# Search over biaxial strain in the (010) plane for a target strain normal to the plane of NbW3Te4S4 (Pm)

It is to be determined at which biaxial strain in the (010) plane the strain normal to the plane of NbW3Te4S4 (Pm) is -0.83 %, with a tolerance of 0.10 %. PBE+D3(BJ) calculations in the unnamed plane-wave code are used for this. The choice of setting is confined to -2.4, -1.2, +1.2 and +2.4 %, as runs cannot be performed anywhere else.

A first run was made at -2.4 %, giving 1.15 %.
It is known that a crystal that is stretched in a plane usually gets thinner across it. As the current value is too high, -1.2 % is chosen for the next run, and a value of 0.63 % is obtained.
According to a straight line through the last two points, the target lies at about +2.2 %. A run at the nearest setting, +2.4 %, yielded -1.33 %.
A linear estimate from the last two runs places the target near +1.5 %. The closest available setting is +1.2 %, where -0.80 % was obtained.
The value is accepted, since it falls within the tolerance of the target. The search ends after four runs.

All completed runs are given in the following table, listed in the order in which they were made.

```
strain (%)  normal strain (%)
-2.4                     1.15
-1.2                     0.63
2.4                     -1.33
1.2                     -0.80
```